The question is which of 10 crystals of two elements has a longitudinal speed of sound of 3.72 km/s, within 0.20 km/s. The longitudinal speed of sound is calculated with r2SCAN in VASP 6.6.1, one candidate at a time. The mean atomic mass is already known for every candidate, as listed below.

```
candidate	mean atomic mass (u)
ZrC (rock salt)	52
Al2Cu (I4/mmm)	39
GeSn (P-3m1)	96
LaPd3 (Cu3Au type)	115
SiGe7 (Amm2)	67
Sr3As2 (Fdd2)	83
VPd2 (Immm)	88
PdS (P4_2/m)	69
NbAs2 (C2/m)	81
CrB3 (R-3m)	21
```

What helps in picking candidates is that, for crystals of two elements, earlier results mostly pair a higher mean atomic mass with a lower longitudinal speed of sound.

I started with SiGe7, which gives 5.15 km/s. Too high. A higher mean atomic mass should help, so Sr3As2 is next, with a mean atomic mass of 83 u, and it gives 3.62 km/s. So this crystal is the one, found after two runs.